Identification of a crystal with a target formation energy among crystals that contain tungsten

Which of 11 crystals that contain tungsten has a formation energy of −0.4813 eV/atom, within 0.0300 eV/atom, was determined by calculating the formation energy of the candidates one by one with MACE-MPA-0 in MACE 0.3.16. Values of the mean nearest-neighbour distance are available from earlier calculations for all candidates and are collected in the following table.

| candidate | structure | mean nearest-neighbour distance (Å) |
|---|---|---|
| Zr3Ti3WN7 | Cm | 2.144 |
| Co3Pt2W5 | P4/mmm | 2.643 |
| PtWSe2S2 | Imm2 | 2.434 |
| TaWC2 | Pmm2 | 2.210 |
| TaNbW4 | Cmme | 2.751 |
| Re7W3 | P3m1 | 2.736 |
| Ta2CoW | Heusler | 2.732 |
| AlWS4 | Cmmm | 2.337 |
| AgW2 | Fmmm | 2.717 |
| CoWSi2Ge2 | P4/mmm | 2.520 |
| TaRu2W | Pmmm | 2.752 |

Among crystals that contain tungsten, a larger mean nearest-neighbour distance has been found in earlier results to go mostly with a higher formation energy, and the selection was guided accordingly.

The first candidate was Re7W3, for which a formation energy of 0.1503 eV/atom was obtained. This result is too high, so a crystal with a smaller mean nearest-neighbour distance was chosen next: AlWS4, whose mean nearest-neighbour distance is 2.337 Å. It gave −0.5552 eV/atom. According to a linear estimate, the target corresponded to a mean nearest-neighbour distance of about 2.379 Å. The next candidate was PtWSe2S2 (2.434 Å), which gave −0.3746 eV/atom. The search did not yield the wanted crystal. According to the rule followed and the results collected, its mean nearest-neighbour distance should lie between 2.337 Å and 2.434 Å. No candidate that remains untried has a mean nearest-neighbour distance in this interval. The closest result was obtained for AlWS4, for which −0.5552 eV/atom was computed.